Search among crystals of space group Pmn2_1 for a target density of states near the Fermi level

Which of 8 crystals of space group Pmn2_1 has a density of states near the Fermi level of 0.27 states/eV per atom, within 0.01 states/eV per atom? I calculated the density of states near the Fermi level with HSE06 in the unnamed code, one candidate at a time.

For each candidate, the volume per atom is already known from earlier calculations. I collect these values in the following table.

| candidate | volume per atom (Å³) |
|---|---|
| NiPtSiGe | 14.2 |
| NiPtSi2 | 13.5 |
| CoPtSiGe | 13.8 |
| HfNiSi2 | 14.0 |
| ZrNiSi2 | 14.2 |
| TiNiSi2 | 12.8 |
| TiPtSiGe | 15.9 |
| PdPtSiGe | 15.5 |

Among crystals of space group Pmn2_1, earlier results show that those with a larger volume per atom mostly have a higher density of states near the Fermi level. I used this to guide the choice.

1. For the first candidate, NiPtSiGe, the density of states near the Fermi level is 0.23 states/eV per atom.
2. Since the result is too low, the next candidate has a larger volume per atom. I chose PdPtSiGe (15.5 Å³), which gives 0.23 states/eV per atom.
3. The result lies below the target, so the next candidate was TiPtSiGe, with a larger volume per atom of 15.9 Å³. Its result is 0.27 states/eV per atom.

This crystal meets the target of 0.27 states/eV per atom, and I ended the search here.